The search described below seeks the biaxial strain in the (001) plane at which Al2Pt (I4/mmm) has a density of 9.617 g/cm³, within 0.020 g/cm³, with every run done with r2SCAN in the unnamed plane-wave code. Runs are available at -3, -2, -1 and 0 % and at no other settings, which means the setting in question can only be one of these.

A first calculation at 0 % yields 9.199 g/cm³. It is known that stretching a crystal usually lowers its density. With the current value too low, this pointed the search toward -1 %, and the run there gave 9.336 g/cm³. Drawing a straight line through the two most recent points puts the target at roughly -3.1 %, and the run at -3 %, the nearest available setting, yields 9.604 g/cm³. This lies within the tolerance, so the search ends here after three runs.